The minimum direct gap of 16 crystals of three elements is calculated one candidate at a time, with PBE0@PBE in GPAW, until one comes within 0.30 eV of 4.59 eV. These calculations used structures relaxed in advance with PBE.

The mean atomic mass of each candidate is already known and is listed below.

```
candidate,mean atomic mass (u)
AlGa2As3 (I-4m2),65.2
GaInO3 (R3c),46.5
Si5GeN8 (I-4),23.2
TaNbN2 (C2),75.5
Si3Ge3N8 (Pm),29.6
Cd3Te2Se (P6_3mc),111.9
HfSiO4 (I4_1/amd),45.1
K2SiF6 (Fm-3m),24.5
Ge2SnS3 (Cm),60.0
Nb2Pd3Se8 (Pbam),87.4
BaCd2P2 (P-3m1),84.8
Cs2BrCl (R-3m),95.3
Al3BP4 (Cm),27.0
LaAlO3 (P3m1),42.8
HfSnO4 (Pnc2),60.2
SnSiO4 (C222_1),35.1
```

The choice was guided by a trend found in earlier results for crystals of three elements: where the mean atomic mass is higher, the minimum direct gap is mostly smaller.

1. The first calculation, for K2SiF6, yields a minimum direct gap of 10.24 eV.
2. The result lies above the target, so BaCd2P2, whose mean atomic mass is higher at 84.8 u, is calculated next. It yields 2.00 eV.
3. A straight line through the last two results puts the target at a mean atomic mass of about 65.8 u. Of the remaining candidates, AlGa2As3 comes nearest, with 65.2 u, and gives 1.92 eV.
4. The calculation for AlGa2As3 moved the result away from the target, in contradiction to the rule of thumb. The mean atomic mass alone does not decide the outcome, and further candidates are calculated. To raise the result, a candidate with a lower mean atomic mass is selected: SnSiO4 (35.1 u), giving 5.53 eV.
5. A linear estimate from the last two results places the target near a mean atomic mass of 42.9 u. The closest remaining candidate is LaAlO3 (42.8 u), which gives 4.75 eV.

As the result lies within the tolerance, the search ended with this crystal.